**Control of the lattice parameter a of Ni3Cu (Cu3Au type) by the pressure**

To find where the lattice parameter a of Ni3Cu (Cu3Au type) equals 3.513 Å within 0.002 Å, we vary the pressure and calculate each setting with MACE-MPA-0 in MACE. We compute this quantity only at 0, 2, 4, 6 and 8 GPa.

Starting at 0 GPa, we obtain a value of 3.550 Å.

The value so far is too high. Since pressure usually shortens the lattice parameters, the next run uses 4 GPa, which gives 3.526 Å.

Drawing a straight line through the two latest results places the target at about 6.2 GPa. At the nearest setting, 6 GPa, we find 3.514 Å.

With this value inside the tolerance around the target of 3.513 Å, the search concludes.

The following table collects every run in the order we carried it out.

| pressure (GPa) | a (Å) |
|---|---|
| 0 | 3.550 |
| 4 | 3.526 |
| 6 | 3.514 |